For ZrHfSi2O8 (I-4m2), we want to find the pressure at which the volume per atom comes to 10.623 Å³, within 0.030 Å³. We answer this with calculations using MACE-MPA-0 in MACE. It helps to know from the start that runs are possible only at 0, 3, 6 and 12 GPa and at no setting in between.

Our first calculation is at 3 GPa, and the result is 11.020 Å³. Let us use what we know from physics. The current value is too high, and pressure lowers the volume per atom. That points us toward 12 GPa, and the calculation gives 10.620 Å³. Because this is within the tolerance, the search is finished after two runs.